Search over pressure for a prescribed density of TaW3C2 (P6_3/mmc)

This search determines the pressure that brings the density of TaW3C2 (P6_3/mmc) to 16.493 g/cm³, within 0.030 g/cm³. Calculations use CHGNet 0.3.0 and are performed in the chgnet package. Runs are available only at the following settings: 0, 4, 8 and 12 GPa.

Starting at 0 GPa, the result is 16.222 g/cm³. Because pressure raises the density, and the value obtained so far is too low, the search moves to 8 GPa. This run gives 16.712 g/cm³. A straight line through the last two runs reaches the target at about 4.4 GPa. The nearest available setting is 4 GPa, which gives 16.474 g/cm³. The tolerance is met. No further runs are made.